We look for the strain along [010] under uniaxial stress at which FeNiB2 (Amm2) has a density of 7.121 g/cm³, within 0.007 g/cm³, using PET-OMat-S calculations in UPET 0.3.1. Calculations are available only at the following settings: -2.4, -1.2, 0, +1.2 and +2.4 %.

The first run, at 0 %, gives 7.109 g/cm³.
The value so far is too low. Since stretching a crystal usually lowers its density, the next run moves to -2.4 %, which gives 7.175 g/cm³.
Since the target falls between the runs at -2.4 % and 0 %, we try -1.2 %, between them, and obtain 7.142 g/cm³.
Between the neighbouring settings -1.2 % and 0 % the result passes the target value of 7.121 g/cm³, but neither lies within the tolerance. The best available setting is 0 %, which gives 7.109 g/cm³. Interpolating linearly puts the target at about -0.4 %.